### Volume per atom as a selection criterion for crystals that contain magnesium

The 8 crystals that contain magnesium considered here are calculated one at a time with PBE in VASP 6.6.1, until one gives a volume per atom of 11.5 Å³ within 0.6 Å³.

Each candidate's mean atomic mass, known beforehand, is given in the table below.

```json
[
  {"candidate": "Mg4ZrSiO8", "structure": "C2/m", "mean atomic mass (u)": 24.61},
  {"candidate": "MgTi2Co2", "structure": "P4/mbm", "mean atomic mass (u)": 47.58},
  {"candidate": "MgCdSn2O4", "structure": "Pm", "mean atomic mass (u)": 54.77},
  {"candidate": "Mg2HgO3", "structure": "Immm", "mean atomic mass (u)": 49.53},
  {"candidate": "Ba4Ca3Mg13Ni4", "structure": "P4/m", "mean atomic mass (u)": 50.85},
  {"candidate": "MgCuSb", "structure": "half-Heusler", "mean atomic mass (u)": 69.87},
  {"candidate": "Tb4MgCo", "structure": "F-43m", "mean atomic mass (u)": 119.83},
  {"candidate": "Mg3Au", "structure": "P-3c1", "mean atomic mass (u)": 67.47}
]
```

For crystals that contain magnesium, earlier calculations indicate that the volume per atom is mostly larger where the mean atomic mass is higher. The selection of candidates follows this trend.

The search begins with MgCuSb, which gives 20.4 Å³. The result exceeds the target. The next candidate is therefore Mg4ZrSiO8, whose mean atomic mass is lower at 24.61 u, and it yields 11.0 Å³. As the value meets the target of 11.5 Å³ within the tolerance, the search ends with this crystal.